### Candidates from point defects in crystals that contain germanium with a prescribed maximum gap near the Fermi level

We sought, among 13 point defects in crystals that contain germanium, a crystal with a maximum gap near the Fermi level of 2.459 eV, within 0.100 eV. The maximum gap near the Fermi level was calculated for one candidate at a time with HSE06 in the unnamed code.

Each candidate's distance to the site's neighbours is already known from earlier calculations, and the values are tabulated as follows.

| candidate | crystal structure | defect | mean distance to neighbours (Å) |
|---|---|---|---|
| Ga4GeO8 | C2/m | Pb-doped, cell of 26 atoms | 2.248 |
| CuIrGeS4 | Imma | Si-doped, cell of 28 atoms | 2.324 |
| ZnCu2GeS4 | Pmn2_1 | In-doped, cell of 32 atoms | 2.446 |
| GeSe2 | I-42d | In-doped, cell of 48 atoms | 2.585 |
| In2Ge2O7 | C2/m | 25% Si | 1.637 |
| Ge | diamond | 3.12% Li | 2.490 |
| CaGe2O5 | Pbam | Se-doped, cell of 32 atoms | 2.298 |
| GeTe | R3m | Re-doped, cell of 54 atoms | 2.775 |
| GeS2 | Fdd2 | Sn-doped, cell of 36 atoms | 2.404 |
| Al6Ge5 | R-3c | Ga-doped, cell of 66 atoms | 2.587 |
| In2GeTe | I-42d | As-doped, cell of 32 atoms | 2.683 |
| MgGeP2 | I-42d | 6.25% Ag | 2.501 |
| CuAgHgGeTe4 | I-4 | In-doped, cell of 32 atoms | 2.783 |

Previous results for point defects in crystals that contain germanium show a general tendency for the maximum gap near the Fermi level to be smaller when the distance to the site's neighbours is larger, and candidates were chosen with this in mind. For Ge with 3.12% Li, taken first, the result is 0.232 eV. This is too low, so a crystal with a smaller distance to the site's neighbours was chosen next: Pb-doped Ga4GeO8, with a distance to the site's neighbours of 2.248 Å. It gives 2.547 eV. The search thus ends with this crystal, whose value agrees with the target of 2.459 eV within the tolerance.